The question for Si3Ge2SnC2 (Cm) is which pressure puts its lattice parameter a at 11.1938 Å, allowing 0.0100 Å either way. We find out with PBEsol calculations in GPAW. Calculations were possible only at 0, 1.5, 3 and 6 GPa.

Our first run is at 0 GPa, and it comes out at 11.2465 Å. The value so far is too high. Since pressure usually shortens the lattice parameters, the next setting should lie on the side that corrects this, so we try 3 GPa, which gives 11.1409 Å.

From the last two runs, a linear estimate gives about 1.5 GPa. We take the nearest available setting, 1.5 GPa, and obtain 11.1935 Å. With this result inside the tolerance, we can stop the search.